## Finding the biaxial strain in the (001) plane that gives MgF2 (rutile) a chosen mean nearest-neighbour distance

I tried to determine the biaxial strain in the (001) plane at which MgF2 (rutile) reaches a mean nearest-neighbour distance of 1.965 Å, allowing a deviation of 0.002 Å. All runs were done with PBEsol in VASP. Only -1, -0.5, 0, +0.5 and +1 % could be used as settings in my runs.

The first calculation was at 0 %, and the result was 1.984 Å. The value so far was too high. Since stretching a crystal usually moves its atoms apart, I moved to −0.5 %, which gave 1.974 Å. Using the last two runs for a linear estimate, I expected the target at roughly −0.95 %. At −1 %, the closest setting I had, the result was 1.965 Å. That is close enough to the target of 1.965 Å, and the search ended after three runs.

For reference, the table gives each of these runs in the sequence I ran them.

```
strain (%)  mean nearest-neighbour distance (Å)
0                                         1.984
−0.5                                      1.974
−1                                        1.965
```